## Dependence of the effective electron mass of Zr3HfO8 (Amm2) on biaxial strain in the (001) plane

Calculations with PBE in GPAW 26.7.0 are used to find the biaxial strain in the (001) plane at which Zr3HfO8 (Amm2) attains an effective electron mass of 0.912 mₑ, to within 0.007 mₑ. Calculations are available only at the settings -3, -2, -1 and 0 %.

The first run, at -1 %, gives 0.863 mₑ. The result lies below the target. Since one run alone does not indicate the direction, a second run follows at -2 %, giving 0.892 mₑ.

A linear estimate from the last two results places the target near -2.7 %. The closest setting available, -3 %, yields 0.929 mₑ. No setting in the available range achieves the target of 0.912 mₑ within the tolerance. The results for -3 % and -2 %, which are neighbours, lie on either side of it. The nearer of the two is -3 %, at 0.929 mₑ, and a straight line through both results crosses the target at approximately -2.5 %.